This page records a search among 8 films that contain magnesium for an ionisation energy of 7.8 eV (tolerance 0.1 eV). Calculations were done one by one with vdW-DF-cx in SIESTA. The crystal structures were relaxed with PBEsol before these calculations. For each candidate, the band gap from earlier calculations is as follows.

\begin{tabular}{lrrr}
\hline
candidate & crystal structure & film & band gap (eV) \\
\hline
MgS2(11-20) & R-3m & 5.9 Å & 1.1 \\
MgZn2CdS4(11-20) & R3m & 7.8 Å & 2.6 \\
MgZnO2(010) & C2/m & 6.0 Å & 1.2 \\
Mg3P2(11-20) & P-3m1 & 8.3 Å & 1.0 \\
MgZn3O4(010) & Cm & 8.1 Å & 1.9 \\
MgZnSe2(10-10) & P6\_3mc & 10.6 Å & 1.6 \\
Mg2Be4P3N(010) & Cm & 3.5 Å & 2.5 \\
MgTaNbO6(100) & P-42\_1m & 4.7 Å & 3.0 \\
\hline
\end{tabular}

The choice follows a trend seen earlier among films that contain magnesium, where a larger band gap mostly goes with a higher ionisation energy.

I started with Mg2Be4P3N(010), which gives 5.3 eV. Since the result is below the target, I picked MgTaNbO6(100), with a larger band gap of 3.0 eV. Its result is 7.8 eV. This crystal is the match, and the search is finished after two runs.